The target is a density of 8.7 g/cm³ for Ta2Se3 (P2_1/m), with a tolerance of 0.2 g/cm³. We vary the share of Ta replaced by Nb and compute each setting with PET-OMAD-S in UPET. The setup permits runs at 0, 25, 50, 75 and 100 %. No intermediate or further settings enter the calculation.

At 25 %, the first calculation yields 9.5 g/cm³. We are above the target and do not yet know the direction, so we probe 75 %. The result is 7.9 g/cm³.

A linear estimate from the last two runs places the target near 50 %. We run at 50 %, the closest setting available, and obtain 8.7 g/cm³. This is close enough to the target of 8.7 g/cm³, and the protocol ends after three runs.